# Films that contain aluminium: selection by minimum direct gap

Which of 9 films that contain aluminium has a minimum direct gap of 3.85 eV, within 0.06 eV? The minimum direct gap is calculated with PBE in VASP, one candidate at a time.

Values of mean nearest-neighbour distance from prior calculations are available for all candidates:

```
candidate          crystal structure    film  mean nearest-neighbour distance (Å)
NbAlO4(100)                     C2/m   5.8 Å                                 1.85
AlGa5P6(010)                      Cm  17.5 Å                                 2.37
Al2Ga2PN3(110)                  Fmm2  11.9 Å                                 1.95
AlAs(110)                zinc blende   4.1 Å                                 2.41
GaAlSb2(010)                      Cm   4.4 Å                                 2.64
Al4InSb5(11-20)                  R3m   8.9 Å                                 2.70
Al4GaP5(11-20)                   R3m   3.9 Å                                 2.30
AlGa2In2P5(11-20)                R3m   6.0 Å                                 2.42
Al3Sb2As(11-20)                 P3m1   6.4 Å                                 2.58
```

Within films that contain aluminium, earlier data show that crystals with a larger mean nearest-neighbour distance mostly have a smaller minimum direct gap. This is used to direct the search.

1. For the first candidate, Al3Sb2As(11-20), the minimum direct gap is found to be 0.23 eV.
2. As the value is below the target, NbAlO4(100) is tried next, having a smaller mean nearest-neighbour distance (1.85 Å). It yields 3.82 eV.

With the target at 3.85 eV, this result is close enough, and the search concludes with this crystal.